The task is to determine at which biaxial strain in its plane the band gap of PtSnSe4 (single layer) comes to 0.896 eV within 0.010 eV. Each run is a WC calculation in FLEUR. Before these calculations, the structures were relaxed with PBEsol, a different method. The setting cannot be varied freely here, because results can be obtained at 0, +0.5, +1 and +2 % and at no other values.

Our first run is made at 0 %, and it gives 0.810 eV. With the first setting taken from one end of the range, the value it gives is too low, and so the search can only continue in one direction. Moving on to +1 %, we obtain 0.874 eV. We are closer but not yet there, so we continue in the same direction to +2 %, where we find 0.926 eV. The search therefore ends without a setting that satisfies the tolerance. Between the neighbouring settings +1 % and +2 % the result passes through the target of 0.896 eV, but neither run lands close enough to it. The best we can offer is +1 %, with 0.874 eV. Interpolating linearly between the two results, we would expect to reach the target at about +1.42 %.

The following table brings the runs together in the order in which they were made, so the steps of the exercise can be followed at a glance.

<table>
<tr><th>strain (%)</th><th>band gap (eV)</th></tr>
<tr><td>0</td><td>0.810</td></tr>
<tr><td>1</td><td>0.874</td></tr>
<tr><td>2</td><td>0.926</td></tr>
</table>